Picking a crystal by minimum direct gap from crystals that contain boron

Aim: find which of 11 crystals that contain boron reaches a minimum direct gap of 9.170 eV, give or take 0.100 eV. Method revTPSS, program VASP, one crystal at a time. The geometries come from an earlier relaxation with PBE.

The mean atomic mass of each candidate, known before the search:

\begin{tabular}{lrr}
\hline
candidate & structure & mean atomic mass (u) \\
\hline
AlGaBP3 & C222\_1 & 33 \\
AlGa2B3N6 & P3m1 & 24 \\
BN & zinc blende & 12 \\
YAl2BN4 & P3m1 & 26 \\
YSc4B2N7 & Cm & 28 \\
YAlBN3 & P3m1 & 28 \\
Al2InBN4 & P3m1 & 29 \\
GaBAs2 & R3m & 58 \\
ZrCdB2O6 & R-3 & 32 \\
Al2GaBN4 & P3m1 & 24 \\
Sc4InB2N7 & Cm & 30 \\
\hline
\end{tabular}

Earlier results for crystals that contain boron show that those with a higher mean atomic mass mostly have a smaller minimum direct gap. I use this to choose the next candidate. Run 1 is GaBAs2, giving 0.268 eV. The result is too low. Next is AlGa2B3N6, with a mean atomic mass of 24 u, which is lower. It gives 2.567 eV. Below target, so I go to BN, with a lower mean atomic mass of 12 u, and get 9.189 eV. This is the crystal sought. Search finished after three runs.